**Target lattice parameter c of KBiO2 (R-3m): determination of the required pressure**

The pressure at which the lattice parameter c of KBiO2 (R-3m) reaches 18.430 Å within 0.030 Å is sought. It is determined by r2SCAN calculations with the unnamed plane-wave code. Results can be obtained at 0, 2.5, 5 and 7.5 GPa and at no intermediate or additional settings.

The calculation at 0 GPa yields 18.706 Å. It is known that pressure usually shortens the lattice parameters. With the current value too high, 2.5 GPa was therefore chosen next, and 18.448 Å was obtained. The search ends at 2.5 GPa, where 18.448 Å is obtained, meeting the target of 18.430 Å after two runs.